At which biaxial strain in the (001) plane does the density of In5Ni6Pd (Imm2) reach 8.789 g/cm³, within 0.020 g/cm³? We answer this with PBEsol calculations in VASP 6.6.1. Calculations exist for -1, 0, +1 and +2 % and for no other settings.

First run: 0 %, giving 8.749 g/cm³. The current value is too low, and stretching a crystal usually lowers its density. We therefore try -1 % and get 8.849 g/cm³. The search ends without a match. The target of 8.789 g/cm³ falls between the results for -1 % and 0 %, but both miss the tolerance. 0 % comes closest, at 8.749 g/cm³. Linear interpolation gives about -0.4 % for the target.